Selecting one of the crystals that contain chlorine by its band gap

Target: a band gap of 3.607 eV, within 0.200 eV. Candidates: 15 crystals that contain chlorine. Each is calculated with PBE in ABINIT, one at a time.

Earlier calculations provide the formation energy for all candidates. They are listed here.

| candidate | formation energy (eV/atom) |
|---|---|
| K2WBr5Cl (I4mm) | −1.137 |
| Cs6IClO2 (P-6m2) | −1.348 |
| KCl (zinc blende) | −1.911 |
| NaLiBrCl (R3m) | −1.726 |
| Li6S2ICl (P4/mmm) | −1.338 |
| LaCl3 (P6_3/m) | −2.472 |
| CsRbPtCl6 (F-43m) | −1.309 |
| VCrCl2F6 (Fm-3m) | −1.785 |
| Cs4TaBiCl12 (P-3m1) | −1.671 |
| Li4AgCl5 (I4/mmm) | −1.562 |
| Cs2SnPbCl6 (P4/mmm) | −1.541 |
| Cs5ICl4 (P4/mmm) | −1.843 |
| K2ReCl6 (Fm-3m) | −1.343 |
| Sr2ClF3 (R3m) | −3.549 |
| Sr2SCl2 (Ibam) | −2.256 |

The choice is guided by earlier results for crystals that contain chlorine. In these, the band gap is mostly smaller where the formation energy is higher.

1. K2ReCl6 is calculated first. The band gap is 1.156 eV.
2. This is too low. A crystal with a lower formation energy is next: Sr2SCl2, with −2.256 eV/atom. It gives 3.189 eV.
3. The linear estimate for the formation energy is about −2.444 eV/atom. LaCl3 comes closest among the remaining candidates, at −2.472 eV/atom. Result: 3.730 eV.

This crystal matches the target. No further candidates are needed.